The question is at which strain along [111] under uniaxial stress the band gap of MgSe (rock salt) reaches 2.55 eV, within 0.01 eV. I answered it with RS-DDH calculations in VASP. The crystal structures were relaxed beforehand with r2SCAN, not with the method used for these values. The choice is limited to -3, -2, -1 and 0 %, so any answer has to be one of those.

The first run, at 0 %, gives 2.78 eV. Too high on the first try, and that try was already at one end of the range. So the remaining candidates all lie on one side, and the next run uses −1 %, giving 2.71 eV. A linear estimate from the last two runs says about −3.3 %. So the next run is at −3 %, the nearest available, giving 2.55 eV. That is within the tolerance, so the search stops here.

All of the runs discussed so far, in the sequence they were performed:

| strain (%) | band gap (eV) |
|---|---|
| 0 | 2.78 |
| −1 | 2.71 |
| −3 | 2.55 |